### Search over isotropic strain for a given volume per atom of BeS (zinc blende)

For BeS (zinc blende), we look for the isotropic strain at which the volume per atom equals 14.7 Å³ within a tolerance of 0.1 Å³. The answer is found by running LDA calculations in the unnamed code at several settings. Because runs are possible only at -1.5, 0, +0.5 and +2 %, any setting outside this list lies beyond what the data set can address.

The first run, at -1.5 %, gives 13.2 Å³. The result up to here was too low. Given that a stretched lattice has more volume per atom, the appropriate next setting was +0.5 %, and it gave 14.0 Å³. A linear estimate from the last two runs places the target near +2.25 %, so the next run is made at the nearest available setting, +2 %. It yields 14.6 Å³. This meets the target of 14.7 Å³ within the tolerance, and the search stopped after three runs in total.